Using PBEsol in the unnamed code, we searched for the biaxial strain in the (0001) plane at which Ti (hcp) has a c-axis Drude plasma energy of 3.85 eV, within 0.01 eV. Only -1.6, -0.8, 0, +0.8 and +1.6 % are available as settings for the runs.

The run at 0 % gives 4.01 eV. Since the result is too high, we tried +0.8 % to see the trend. It gives 3.93 eV. A straight line through the last two runs reaches the target at about +1.60 %. The nearest available setting is +1.6 %, which gives 3.85 eV. This lies within the tolerance, which ends the search after three runs.

All runs described above are collected in the following table, in order.

| strain (%) | c-axis Drude plasma energy (eV) |
|---|---|
| 0 | 4.01 |
| 0.8 | 3.93 |
| 1.6 | 3.85 |